For InN (wurtzite), we look for the biaxial strain in the (0001) plane that brings the strain normal to the plane to 1.2 %, to within 0.2 %, using PBE+D4 calculations in CP2K 2026.2. The available settings are limited to -3, -1.5, +1.5 and +3 %.

The first run, at +3 %, gives −2.4 %. The current value is too low. It is known that a crystal that is stretched in a plane usually gets thinner across it, so +1.5 % is the sensible next setting. It gives −1.2 %. The last two runs, joined by a straight line, suggest about −1.5 %. At −1.5 %, the nearest setting on offer, the result is 1.1 %. This result is within tolerance, and the search is done.